## Pressure needed for a chosen density in YNi (Pnma)

Target: a density of 6.5 g/cm³ for YNi (Pnma), within 0.1 g/cm³. Setting: pressure. Method: PET-OMAD-S in UPET 0.3.1. Runs can be done only at 0, 2.5, 5 and 10 GPa, and at no other settings.

At 0 GPa, the first result is 6.3 g/cm³.

So far the result is too low, and pressure raises the density. That points to 5 GPa, and the run there gives 6.7 g/cm³.

A linear estimate from the last two runs points to about 2.5 GPa. The closest setting we can use is 2.5 GPa, and it gives 6.5 g/cm³.

That is within tolerance of the target, so the search stops here after three runs.